We want to find the pressure at which TiO2 (I4_1/amd) has a density of 4.03 g/cm³, give or take 0.01 g/cm³. To find it, we run PBE calculations in VASP. The available settings are limited to 0, 4, 8 and 12 GPa.

We start at 0 GPa and get 3.78 g/cm³. Our current value is too low, and pressure raises the density. The search therefore moves to 4 GPa, which gives 3.86 g/cm³. Drawing a straight line through the last two results, we expect the target near 12.5 GPa. We take the closest available setting, 12 GPa, and get 4.03 g/cm³. This is close enough to the target, and no further runs are needed.

The following table gathers every run described so far, listed in the order they were made.

```
pressure (GPa)	density (g/cm³)
0	3.78
4	3.86
12	4.03
```